Selecting from crystals of three elements on the basis of Debye temperature

Using UPET at the PET-OMat-S level, we calculate the Debye temperature of 10 crystals of three elements one at a time until a value of 187.46 K, within 10.00 K, is found.

The candidates are listed below together with their volume per atom, as obtained in earlier calculations.

| candidate | structure | volume per atom (Å³) |
|---|---|---|
| Al2NiCu | P4/mmm | 12.58 |
| GaCu6Sb | Pmm2 | 13.69 |
| CdPbS2 | C2/m | 23.99 |
| MgHg4S5 | I-4m2 | 26.13 |
| TiNi4Mo | F-43m | 12.38 |
| Na7LiSe4 | P-43m | 25.76 |
| Co5RhMo2 | Amm2 | 12.01 |
| Si2SnC | Pmm2 | 17.89 |
| AlCu2Ag | P2/m | 14.14 |
| Ga5BAs6 | P3m1 | 22.13 |

Previous results for crystals of three elements reveal an inverse correlation: those with a larger volume per atom mostly exhibit a lower Debye temperature. This informs the order of evaluation.

1. The initial calculation, for Ga5BAs6, returns a Debye temperature of 333.75 K.
2. With the value too high, a larger volume per atom is sought, and MgHg4S5 (26.13 Å³) is selected. It returns 186.05 K.

This crystal thus satisfies the target, and the search ends after two runs in total.